Which of these 11 crystals of three elements has a maximum zone-centre phonon frequency without LO shift of 653.4 cm⁻¹, within 20.0 cm⁻¹? I calculated the maximum zone-centre phonon frequency without LO shift one candidate at a time with PBE+D4 in CP2K 2026.2. Each candidate's mean atomic mass is already available. The list:

| candidate | structure | mean atomic mass (u) |
|---|---|---|
| Al4BiSb3 | P-4m2 | 85 |
| KBiO2 | R-3m | 70 |
| KBiS2 | R-3m | 78 |
| In3AsP2 | I-4m2 | 80 |
| AlBAs2 | P-6m2 | 47 |
| Al2PN | Pmc2_1 | 25 |
| La2Se2S | P-6m2 | 94 |
| HgAs2O6 | P-31m | 50 |
| InCuO2 | R-3m | 53 |
| In2SbAs | P3m1 | 107 |
| GaInTe2 | R3m | 110 |

Past results on crystals of three elements point one way. A higher mean atomic mass usually comes with a lower maximum zone-centre phonon frequency without LO shift, and that helps decide what to try.

1. GaInTe2 goes first and comes out at 247.7 cm⁻¹.
2. Too low. Going to a lower mean atomic mass, I picked HgAs2O6 (50 u), which gives 691.1 cm⁻¹.
3. A linear estimate from the two most recent results suggests a mean atomic mass of approximately 55 u. The nearest remaining candidate is InCuO2, with 53 u, which yields 644.9 cm⁻¹.

With 644.9 cm⁻¹, InCuO2 meets the target. The search took three runs in all.